I looked for the pressure at which SiGe (C2/c) has a lattice parameter c of 6.7471 Å, within 0.0030 Å. The runs used PBEsol in GPAW. We can only run it at 0, 0.5, 1, 1.5 and 2 GPa.

I began with a run at 1 GPa. It came out at 6.7734 Å. So far the value is too high. Since pressure usually shortens the lattice parameters, the next setting should be 2 GPa. It gives 6.7477 Å. This lies within the tolerance of the target. The search took two runs.